**Selecting from films with (010) faces by band gap**

The task is to find a crystal with a band gap of 2.5 eV, within 0.1 eV, among 14 films with (010) faces. The band gap of each candidate is computed separately with PBEsol in Quantum ESPRESSO 7.5.

Earlier calculations give the following values of mean nearest-neighbour distance for the candidates.

```
candidate	crystal structure	film	mean nearest-neighbour distance (Å)
CoNiRu(010)	Imm2	3.5 Å	2.38
TiO2(010)	Pbca	4.6 Å	1.82
Na2LiN3O6(010)	Imm2	15.4 Å	1.53
ZrTiO4(010)	P2/c	15.4 Å	1.91
Sn3PbO8(010)	Cmmm	10.3 Å	2.05
Li2TiO3(010)	Immm	5.9 Å	1.92
SiGe2C(010)	Cm	4.7 Å	2.00
ZnSiN2(010)	Pna2_1	9.4 Å	1.78
YVPb2O6(010)	Amm2	12.4 Å	1.97
Co2W2BP(010)	Pmn2_1	5.8 Å	2.20
NiPtSi2(010)	Pmc2_1	11.6 Å	2.31
Sc3InN4(010)	C2/m	6.4 Å	2.08
Mg2CdO3(010)	Immm	8.9 Å	2.14
KLaC2O6(010)	C2/m	5.0 Å	1.54
```

Earlier results for films with (010) faces show that those with a larger mean nearest-neighbour distance mostly have a smaller band gap. This guides the choice of the next candidate.

We begin with SiGe2C(010) and obtain 0.0 eV. The result is below target, so a smaller mean nearest-neighbour distance is called for. KLaC2O6(010) has 1.54 Å and comes out at 3.8 eV. A straight line through the last two results puts the target at a mean nearest-neighbour distance of about 1.70 Å. Of the remaining candidates, ZnSiN2(010) comes nearest (1.78 Å). It gives 2.5 eV. The search therefore ends with this crystal.